# Si2Ge3Sn (I-4m2): finding the biaxial strain in the (001) plane that gives a chosen density

The target is a density of 4.372 g/cm³ for Si2Ge3Sn (I-4m2), to within 0.020 g/cm³. Runs with PBE in Quantum ESPRESSO 7.5 at different values of the biaxial strain in the (001) plane are used to locate it. The calculations are restricted to the following settings: -3, -1.5, 0, +1.5 and +3 %.

Starting at -3 %, we obtain 4.648 g/cm³. Because stretching a crystal usually lowers its density, a result that is too high tells us which side of the range to try next. We therefore choose 0 % and obtain 4.468 g/cm³. Drawing a straight line through the two most recent points gives roughly +1.6 % for the target. The closest setting we can use is +1.5 %, and it yields 4.386 g/cm³. Since this matches the target of 4.372 g/cm³ within the tolerance, no further runs are needed.